Which of 13 crystals that contain fluorine has a minimum direct gap of 12.6 eV, to within 0.4 eV? Calculations with GLLB-SC in GPAW, one candidate at a time, answer this. Structures were not relaxed in these runs but taken from a prior relaxation with PBEsol. For every candidate, the mean atomic mass is known in advance and is listed below.

| candidate | mean atomic mass (u) |
|---|---|
| AgHF2 (R-3m) | 37 |
| BaCaF4 (R-3m) | 42 |
| K2TlAgF6 (Fm-3m) | 50 |
| ZnF2 (P3_121) | 34 |
| ZrNF (half-Heusler) | 41 |
| Ti4Pb2O9F2 (C2/m) | 46 |
| Cd3Br4F2 (I4/mmm) | 77 |
| KSbF6 (Fm-3m) | 34 |
| Cs2LiGaH4F2 (C2/m) | 38 |
| AlF3 (R-3c) | 21 |
| SrCa2F6 (P-3m1) | 31 |
| NaNF6 (Fm-3m) | 19 |
| SrCaF4 (R-3m) | 34 |

The choice is guided by earlier results for crystals that contain fluorine, in which candidates with a higher mean atomic mass mostly have a smaller minimum direct gap. The search begins with AlF3, giving 13.5 eV. This is above the target, so we move to a crystal with a higher mean atomic mass, namely SrCa2F6 (31 u), which gives 13.1 eV. The linear estimate from the last two results is a mean atomic mass of about 43 u. The closest remaining candidate is BaCaF4, at 42 u, which gives 12.4 eV. This crystal is the one sought, which ends the search after three runs.